**Search among crystals that contain tungsten for a given Young's modulus**

Which of 12 crystals that contain tungsten has a Young's modulus of 424 GPa, within 10 GPa? Candidates are calculated one at a time with PET-OMAD-S in UPET 0.3.1.

Each candidate's formation energy, as obtained in earlier calculations, is given here.

| candidate | formation energy (eV/atom) |
|---|---|
| WMoSiC (Pmm2) | −0.0742 |
| WP (WC type) | −0.4885 |
| WMo3N4 (C2/m) | −0.5712 |
| TaWSi2Ge2 (Cm) | −0.2944 |
| ZrWC (P3m1) | −0.4147 |
| Al5AuW2 (P4/mmm) | −0.0722 |
| WSiC2 (P6_3mc) | 0.2934 |
| Ta2WSi3C6 (P3m1) | 0.1209 |
| VWN2 (Imm2) | −0.9610 |
| TiAl6W (P4/mmm) | −0.2769 |
| HfNbWC3 (P3m1) | −0.5375 |
| TiWMo2Si8 (I-4m2) | −0.5367 |

Within crystals that contain tungsten, candidates with a higher formation energy have mostly shown a lower Young's modulus in earlier results, which directs the selection.

The first candidate is Al5AuW2, with a Young's modulus of 197 GPa. Too low. A candidate with a lower formation energy is next, WMo3N4 (−0.5712 eV/atom), which gives 504 GPa. From a straight line through the last two runs, the target lies near a formation energy of −0.4412 eV/atom. ZrWC (−0.4147 eV/atom) is nearest among the rest and gives 204 GPa. The last two results give a linear estimate of about −0.5295 eV/atom for the formation energy, so TiWMo2Si8, at −0.5367 eV/atom, is next. It gives 332 GPa. The linear estimate from the last two results is a formation energy of about −0.6244 eV/atom. The closest candidate left is HfNbWC3, at −0.5375 eV/atom, which gives 404 GPa. The search ended without a match. Based on the results so far and the search rule, the wanted crystal should have a formation energy between −0.5712 eV/atom and −0.5375 eV/atom, but no untried candidate falls in that range. The closest result was that of HfNbWC3, at 404 GPa.